The task was to find, among 8 films with (100) faces, one whose ionisation energy was 5.3 eV within 0.1 eV. Candidates were calculated one at a time with PBEsol in VASP. Values of mean nearest-neighbour distance for all candidates were already available from earlier calculations:

<table>
<tr><th>candidate</th><th>crystal structure</th><th>film</th><th>mean nearest-neighbour distance (Å)</th></tr>
<tr><td>In2PBr(100)</td><td>Pmn2_1</td><td>8.3 Å</td><td>2.6083</td></tr>
<tr><td>Ga2InAs2P(100)</td><td>Imm2</td><td>4.0 Å</td><td>2.3846</td></tr>
<tr><td>Nb2O5(100)</td><td>C2/m</td><td>6.4 Å</td><td>1.8719</td></tr>
<tr><td>YSc2InN4(100)</td><td>I-4m2</td><td>11.6 Å</td><td>2.2202</td></tr>
<tr><td>HfTiO4(100)</td><td>I-4m2</td><td>7.8 Å</td><td>1.8980</td></tr>
<tr><td>CdPbS2(100)</td><td>Pmn2_1</td><td>7.7 Å</td><td>2.5119</td></tr>
<tr><td>MgAs2O6(100)</td><td>P4_2/mnm</td><td>8.9 Å</td><td>1.8219</td></tr>
<tr><td>CaLi2SiO4(100)</td><td>I-42m</td><td>5.0 Å</td><td>1.7776</td></tr>
</table>

In earlier results for films with (100) faces, the ionisation energy was mostly lower when the mean nearest-neighbour distance was larger. The candidates were chosen with this in mind. First, MgAs2O6(100) was calculated and gave 8.2 eV. The result was above the target, so CdPbS2(100) came next, at a larger mean nearest-neighbour distance of 2.5119 Å. It gave 5.3 eV. This crystal was the one sought, which ended the search.